Tuning the Debye temperature of HfSiO4 (I4_1/amd) by pressure

The question is at which pressure the Debye temperature of HfSiO4 (I4_1/amd) reaches 601.13 K, within 0.80 K. I answer it with PBEsol calculations in Quantum ESPRESSO. For this check, calculations are possible at 0, 3, 6 and 12 GPa only, and I cannot add intermediate settings.

A first calculation at 0 GPa yields 596.32 K.
I began at one end of the available settings. The value was too low, so the only settings left to try were on one side, and I continued with 3 GPa. It gave 601.65 K.
The result is within tolerance of the target, so no further runs are needed. Total: two runs.
By interpolation, the setting for exactly 601.13 K is close to 2.71 GPa.